We search 8 crystals of space group P6/mmm for a mean nearest-neighbour distance of 2.277 Å, within 0.030 Å, running PBEsol in SIESTA 5.4.2 for one candidate at a time.

Here are the candidates with their known mean atomic masses:

```
candidate  mean atomic mass (u)
WO3                       57.96
ScH2Cl                    20.61
YH2Cl                     31.59
LiZnC12                   15.46
LaH2Cl                    44.09
BaSn5                    121.81
YPt5                     177.38
LaCu2                     88.67
```

Earlier results for crystals of space group P6/mmm point to a trend. A higher mean atomic mass mostly comes with a larger mean nearest-neighbour distance, so we pick candidates accordingly. The calculation for YPt5, our first candidate, gives a mean nearest-neighbour distance of 2.719 Å. The last value is too high. A lower mean atomic mass points to BaSn5, at 121.81 u, which gives 3.161 Å. The result for BaSn5 moved away from the target, against the rule of thumb, so the mean atomic mass is not all that counts. The search goes on. Since the value exceeded the target, ScH2Cl was chosen for its lower mean atomic mass of 20.61 u. Its result was 2.128 Å. A linear estimate based on the last two results gives a mean atomic mass of about 35.21 u. The closest remaining candidate, YH2Cl with 31.59 u, gives 2.293 Å. The result is close enough to 2.277 Å, so we have found the crystal we were after.